## Which of the crystals that contain phosphorus has the wanted minimum direct gap

I searched 13 crystals that contain phosphorus for a minimum direct gap of 2.8 eV, allowing 0.1 eV either way, calculating one candidate at a time with LDA in ABINIT 10.8.3. I took the crystal structures as relaxed with PBEsol and did not relax them again. I already had the mean atomic mass of each candidate. The list follows.

| candidate | structure | mean atomic mass (u) |
|---|---|---|
| GaAlP2 | I-42d | 39.66 |
| LiPN2 | I-42d | 16.48 |
| AlP | zinc blende | 28.98 |
| Al2BP3 | P3m1 | 26.28 |
| VFeP | half-Heusler | 45.92 |
| AlGaSbP | Pmm2 | 62.36 |
| NaZnP | half-Heusler | 39.78 |
| K4HgP2 | R-3m | 59.85 |
| K2TaPO6 | Fm-3m | 38.61 |
| GaInP2 | R3m | 61.62 |
| Ca2PCl | P3m1 | 36.65 |
| Li3P | P6_3/mmc | 12.95 |
| MgSiP2 | I-42d | 28.58 |

The choice of candidates follows earlier results for crystals that contain phosphorus: there, those whose mean atomic mass is higher mostly have a minimum direct gap that is smaller. I started with GaInP2, whose minimum direct gap came out as 0.5 eV. That is too low, so I moved to a crystal with a lower mean atomic mass: AlP, at 28.98 u. It gave 3.0 eV. The value lies above the target, so I went on to K2TaPO6, whose mean atomic mass is higher (38.61 u). It gave 2.8 eV. This crystal is the one I was looking for, so the search ends here.